### How a crystal with a target band gap is picked out from crystals that contain oxygen

Here it is shown how one of 9 crystals that contain oxygen can be found with a band gap within 0.2 eV of 7.8 eV. Each calculation is made with LDA in SIESTA and covers a single candidate.

For all candidates, the mean atomic mass is known in advance. It is given in the table below.

| candidate | mean atomic mass (u) |
|---|---|
| MgO (rock salt) | 20.2 |
| CuWO4 (P-1) | 51.9 |
| SiO2 (I-42d) | 20.0 |
| SiO2 (R32) | 20.0 |
| BPO4 (I-4) | 17.6 |
| La2O3 (P321) | 65.2 |
| SiO2 (P4_32_12) | 20.0 |
| BiBrO (P4/nmm) | 101.6 |
| SiO2 (Ama2) | 20.0 |

For crystals that contain oxygen, the mean atomic mass and the band gap have mostly moved in opposite directions in earlier results: a higher mean atomic mass went with a smaller band gap. The next candidate is chosen on this basis.

To begin with, the band gap of SiO2 (R32) is calculated. It is 6.4 eV.

A lower mean atomic mass should bring the value up, so BPO4 is chosen, with 17.6 u. Its result is 7.8 eV.

The target, 7.8 eV, is met within the tolerance, so the search ends with this crystal after two runs.